### Exercise: choosing among films with (100) faces that contain carbon by ionisation energy

Exercise: which of 12 films with (100) faces that contain carbon has an ionisation energy of 4.86 eV, within 0.07 eV? The ionisation energy is calculated with PBEsol in GPAW 26.7.0, one candidate at a time.

From earlier calculations, the candidates have the following values of mean nearest-neighbour distance.

```
candidate       crystal structure    film  mean nearest-neighbour distance (Å)
RbC2N3(100)                  Pbcm   8.6 Å                                1.486
Si2CN4(100)                  Aea2  11.0 Å                                1.486
Si3GeC2(100)                 Imm2   9.6 Å                                1.952
Zr4As4C(100)               I4/mmm   9.3 Å                                2.448
Si2Ge2SnC(100)               Imm2   3.6 Å                                2.135
Ti2CO2(100)                 I-4m2   8.2 Å                                1.889
Si2GeC(100)                Pmn2_1   9.9 Å                                1.999
Si5C(100)                    Imm2   3.5 Å                                1.961
SiC(100)                     Ama2   8.6 Å                                1.726
Nb2SeCO2(100)                P2_1   5.4 Å                                1.970
Si3Ge2C(100)                 Imm2   9.0 Å                                2.046
Si5Ge2C3(100)                  C2  15.3 Å                                2.014
```

Guide: in earlier results for films with (100) faces that contain carbon, the ionisation energy is mostly lower where the mean nearest-neighbour distance is larger.

First, Si5C(100). Its ionisation energy comes out as 5.21 eV.

To bring the value down, we choose a larger mean nearest-neighbour distance. Si2Ge2SnC(100) has 2.135 Å and gives 4.77 eV.

A straight line through the last two results puts the target at a mean nearest-neighbour distance of about 2.099 Å. Of the crystals left, Si3Ge2C(100) comes nearest (2.046 Å), and it gives 4.88 eV.

This crystal meets the tolerance and ends the search.